This search looks for the biaxial strain in the (001) plane that brings the density of MnSiCO (Cm) to 3.87 g/cm³, to within 0.01 g/cm³, using MACE-MPA-0 in MACE. Runs are available at -1.5, -0.75, 0, +0.75 and +1.5 % and at no other settings.

At −1.5 %, the opening run comes out at 3.95 g/cm³.

It is known that stretching a crystal usually lowers its density. Since the value found so far is too high, the search shifts accordingly to 0 %, where the result is 3.87 g/cm³. This is within the tolerance of the target value, so no further runs are needed.